Band gap of SrTe (rock salt) as a function of strain along [001] under uniaxial stress

The question addressed here is at which strain along [001] under uniaxial stress the band gap of SrTe (rock salt) comes to 2.638 eV, allowing a deviation of 0.004 eV. Calculations with HSE06, run in PySCF 2.15.1, are used to answer it. The crystal structures used here had already been relaxed with PBE before these calculations were run. Calculations in this data set can be run only at -2.4, -1.2, 0, +1.2 and +2.4 %, and no intermediate settings are available.

A first calculation at 0 % returns 2.622 eV. Being too low, this first value calls for a second run to find the direction. At -1.2 % the result is 2.593 eV. A linear estimate from the last two runs places the target near +0.7 %, so the next run is made at the nearest available setting, +1.2 %. It yields 2.639 eV. This is within the tolerance of the target, so the search ended here after three runs.